**A screen of crystals that contain bismuth for a chosen effective electron mass**

Target: an effective electron mass of 0.114 mₑ, within 0.010 mₑ, from a pool of 8 crystals that contain bismuth. Each run covers one candidate, using r2SCAN+rVV10 in VASP. For each candidate, the band gap from earlier calculations is as follows.

```
candidate   structure  band gap (eV)
AlBiO3            R3c           3.31
Bi2Te3           R-3m           0.68
BiSI             Pnma           2.08
PbBi2Te4         R-3m           0.83
GeBiSbTe4        C2/m           0.53
GeBi2Sb2S7       P3m1           0.74
BiFeO3            R3c           1.81
GeBiSbTe4          Pm           0.34
```

For crystals that contain bismuth, earlier results mostly pair a larger band gap with a larger effective electron mass. Candidates are picked with this in mind. Starting from AlBiO3, the calculated effective electron mass is 0.374 mₑ. The value lies above the target. Next is BiSI, whose band gap of 2.08 eV is smaller, and it gives 0.349 mₑ. Above target, so we choose a smaller band gap. PbBi2Te4 (0.83 eV) gives 0.141 mₑ. A linear estimate based on the last two results gives a band gap of about 0.67 eV. Of the remaining crystals, Bi2Te3 is closest at 0.68 eV, and its result is 0.121 mₑ. This crystal is the one sought, so the search ends after four runs.